This section searches 15 crystals that contain silicon for a density of 3.029 g/cm³ ± 0.200 g/cm³. Calculations use r2SCAN+rVV10 in the unnamed code, one candidate at a time. Each candidate is listed with its known mean atomic mass.

| candidate | structure | mean atomic mass (u) |
|---|---|---|
| Cr2WMoSi8 | P-1 | 50.71 |
| Zr2SiSnO8 | Cmm2 | 38.10 |
| SiC | P3m1 | 20.05 |
| Y2HfSiO7 | Cm | 45.13 |
| Ni5Pt2IrSi8 | Pm | 68.78 |
| HfSiGe | F222 | 93.07 |
| Li2SiO3 | Cmc2_1 | 14.99 |
| Sr2SiN2Cl2 | C2/m | 43.18 |
| SnSiO4 | P2 | 35.13 |
| NiPdSi4 | R-3m | 46.24 |
| Sr3SiO | Pnma | 61.39 |
| Ni3PtSi4 | Pm | 60.44 |
| HfSiSnC | R3m | 84.32 |
| MoSi2 | Cmcm | 50.71 |
| SiGeSn2O8 | P2 | 38.84 |

In earlier results for crystals that contain silicon, mean atomic mass and density mostly rise together: a higher mean atomic mass means a higher density. This informs which candidate is tried.

The first candidate is HfSiGe. Its density is 9.293 g/cm³.

This is too high, so a crystal with a lower mean atomic mass is next: SnSiO4, with 35.13 u. It gives 4.120 g/cm³.

A straight line through the last two results puts the target at a mean atomic mass of about 22.91 u. Of the candidates left, SiC comes nearest, at 20.05 u, and it gives 3.067 g/cm³.

With 3.067 g/cm³, SiC meets the target of 3.029 g/cm³ after three runs.